To find the pressure at which SnO2 (rutile) has a lattice parameter c of 3.222 Å (within 0.002 Å), I ran SevenNet-l3i5+D3(BJ) calculations in SevenNet. Calculations can only be done at 0, 4, 8 and 12 GPa.

At 0 GPa, the first calculation gives 3.234 Å. So far the value is too high. The next setting follows from the fact that pressure usually shortens the lattice parameters, which points to 8 GPa. Its result is 3.209 Å. A straight line through the last two runs reaches the target at about 3.8 GPa. The nearest available setting is 4 GPa, which gives 3.221 Å. That result is within the tolerance of the target, which ends the search.